A search among crystals that contain aluminium for a crystal with a given minimum direct gap

Which of 10 crystals that contain aluminium has a minimum direct gap of 1.768 eV, within 0.080 eV? We calculate the minimum direct gap one candidate at a time with r2SCAN+rVV10 in VASP 6.6.1. Before these calculations, the structures had been relaxed with PBE+D3(BJ). The following table collects the mean atomic mass, which is known in advance for all candidates.

```json
[
  {"candidate": "Al6Se5S (Cm)", "mean atomic mass (u)": 49.1},
  {"candidate": "AlB5As3N3 (C2)", "mean atomic mass (u)": 29.0},
  {"candidate": "Al4Se3S (P3m1)", "mean atomic mass (u)": 47.1},
  {"candidate": "Al2SeS (R3m)", "mean atomic mass (u)": 41.2},
  {"candidate": "Al2SeS (P6_3mc)", "mean atomic mass (u)": 41.2},
  {"candidate": "AlCuBr4 (Cmmm)", "mean atomic mass (u)": 68.4},
  {"candidate": "Al2SeS (Cm)", "mean atomic mass (u)": 41.2},
  {"candidate": "Al2GaBN4 (Cm)", "mean atomic mass (u)": 23.8},
  {"candidate": "AlBN2 (Amm2)", "mean atomic mass (u)": 16.5},
  {"candidate": "Al2B2AsN3 (Pmm2)", "mean atomic mass (u)": 24.1}
]
```

Since earlier results for crystals that contain aluminium show a higher mean atomic mass mostly accompanying a smaller minimum direct gap, the search among them relied on this tendency.

For the first candidate, Al2SeS (P6_3mc), the calculation gives 2.679 eV.

To bring the result down, we choose a crystal with a higher mean atomic mass, AlCuBr4 at 68.4 u, which gives 0.936 eV.

Since the result lies below the target, we turn to a crystal with a lower mean atomic mass, namely Al6Se5S (49.1 u), which yields 1.820 eV.

The search thus ends with this crystal as the one that was sought.